We look for the pressure that brings the density of VW3Se2S6 (P3m1) to 7.365 g/cm³, allowing a deviation of 0.020 g/cm³. The runs are rVV10 calculations carried out in the unnamed code. Here the available settings are 0, 1, 2 and 4 GPa, and results exist for no others.

Starting at 0 GPa, the result is 6.897 g/cm³. We know that pressure raises the density. With the value so far too low, this tells us to continue with 1 GPa, and that run yields 7.038 g/cm³. A straight line through the last two runs reaches the target at about 3.3 GPa. The nearest available setting is 4 GPa, which gives 7.361 g/cm³. The result agrees with 7.365 g/cm³ to within the tolerance, and no further runs are needed.

Taken together, the runs described so far are these, listed in the order in which they were performed:

| pressure (GPa) | density (g/cm³) |
|---|---|
| 0 | 6.897 |
| 1 | 7.038 |
| 4 | 7.361 |